# Finding the pressure that gives Li2O (antifluorite) a chosen volume per atom

At which pressure does the volume per atom of Li2O (antifluorite) reach 7.42 Å³, to within 0.03 Å³? Calculations with PBEsol in VASP 6.6.1 are used to find out. A run may be requested at 0, 2, 4 and 8 GPa, but not at any other setting.

At 0 GPa, the starting point, the result is 8.04 Å³. The value so far is too high. Since pressure lowers the volume per atom, the next setting to try is 4 GPa, which gives 7.69 Å³.

From the last two runs, a linear estimate places the target near 7.1 GPa. The run at 8 GPa, the nearest available, yields 7.41 Å³. That is close enough to the target to count, and the search ends here.